## Tuning the longitudinal speed of sound of BN (zinc blende) by pressure

The aim is to find the pressure at which the longitudinal speed of sound of BN (zinc blende) reaches 16.22 km/s, within 0.01 km/s. This is determined with PBEsol calculations in Quantum ESPRESSO. Runs are available at 0, 2, 4 and 6 GPa and at no intermediate or further settings.

The first calculation is done at 0 GPa and gives 16.04 km/s. With the first run at the edge of the range giving too low a value, the search could only move in one direction. 4 GPa was therefore used next and gave 16.17 km/s.

The straight line through the two most recent results crosses the target at about 5.5 GPa. At 6 GPa, the nearest setting available, the result is 16.23 km/s. Since this is close enough to 16.22 km/s, the search is complete.